# A target formation energy among crystals that contain boron

We calculate the formation energy of 11 crystals that contain boron one by one with PET-MAD-S 1.6 in UPET until one reaches −0.7076 eV/atom within 0.1000 eV/atom.

For each candidate, the mean nearest-neighbour distance is already known from earlier calculations:

\begin{tabular}{lr}
\hline
candidate & mean nearest-neighbour distance (Å) \\
\hline
InBSF4 (F-43m) & 1.838 \\
LaCd2Ru2B (P4/mmm) & 2.464 \\
OsB2 (Pmmn) & 1.956 \\
Na2TlBC2 (P-6m2) & 2.245 \\
LaRh3B2 (P6/mmm) & 2.358 \\
In2B2AsP3 (Pmm2) & 2.183 \\
InBN2 (R-3m) & 2.015 \\
AlGa3B2N6 (Cm) & 1.699 \\
AlBSbAs (P1) & 2.245 \\
GaBN2 (P3m1) & 1.654 \\
SrBIF4 (F-43m) & 1.945 \\
\hline
\end{tabular}

For crystals that contain boron, earlier results link a larger mean nearest-neighbour distance to a mostly higher formation energy, and the search relies on this link. The first candidate is LaCd2Ru2B, and its formation energy comes out as −0.1971 eV/atom. The result is too high. A smaller mean nearest-neighbour distance points to LaRh3B2, with 2.358 Å, and the calculation gives −0.7365 eV/atom. With this value within the tolerance, the search has found its crystal after two runs.